Among 13 crystals of space group Pmmm, one with a Debye temperature of 738 K, within 8 K, is sought. Each candidate gets its own MACE-MPA-0 calculation in MACE.

Known volume per atom of the candidates, taken from earlier calculations:

\begin{tabular}{lr}
\hline
candidate & volume per atom (Å³) \\
\hline
TiCoCuPt & 13.3 \\
ScVGa2 & 16.3 \\
BaSrTiSnO6 & 13.4 \\
SiGeSnPbO8 & 11.4 \\
Ta2AuPd & 16.9 \\
Ti3NbN4 & 9.9 \\
TiTaNb2O8 & 11.9 \\
Ti2TaNbO8 & 11.5 \\
Zr2Al12WMo & 15.8 \\
TaCoIrRu & 14.1 \\
ScTaGa2 & 17.3 \\
FeCoNi2 & 11.2 \\
CdCoO2 & 12.2 \\
\hline
\end{tabular}

Guide for the choice: in earlier results for crystals of space group Pmmm, volume per atom and Debye temperature mostly move in opposite directions, a larger volume per atom with a lower Debye temperature.

Ta2AuPd is calculated first and gives 267 K. Since the value is too low, Ti3NbN4 is tried next for its smaller volume per atom of 9.9 Å³. It gives 742 K. This is the crystal sought, and the search ends.